The search covered 10 sheets that contain chlorine, and the aim was an ionisation energy of 8.122 eV, within 0.090 eV. The ionisation energy was obtained for each candidate in turn with rev-vdW-DF2 in Quantum ESPRESSO. The table below lists the band gap of the candidates, taken from earlier calculations.

| candidate | form | band gap (eV) |
|---|---|---|
| MgCl2 | single layer | 5.937 |
| AgPb4ClO4 | 2 layers | 2.595 |
| PbCl2 | parallel, Cl over a deeper Cl | 2.836 |
| Ge2NCl | 2 layers | 0.957 |
| CdSnCl4 | 2 layers | 2.915 |
| CoIrCl6 | 2 layers | 0.956 |
| ZnCl2 | 2 layers | 4.211 |
| PbHClO | single layer | 3.410 |
| SnPbCl2O2 | 2 layers | 2.069 |
| CdSiCl6 | single layer | 3.712 |

Previous results had indicated that, among sheets that contain chlorine, a larger band gap usually meant a higher ionisation energy, and candidates were chosen with this in view. For CdSnCl4, the first candidate, the ionisation energy was 6.971 eV. As the value was below the target, CdSiCl6 was calculated next, having a larger band gap, 3.712 eV. It gave 7.704 eV. By a linear estimate through the last two results, the target lay at a band gap of about 4.166 eV. Of those not yet calculated, ZnCl2, at 4.211 eV, came closest. It gave 7.948 eV. Too low a value led to MgCl2, whose band gap of 5.937 eV was larger. The calculation gave 8.400 eV. The search concluded after four runs without identifying the crystal. The interval from 4.211 eV to 5.937 eV was where its band gap should have fallen, as judged from the results and the rule that had directed the search. None of the untried candidates had a value in that range. The closest value recorded was 7.948 eV, belonging to ZnCl2.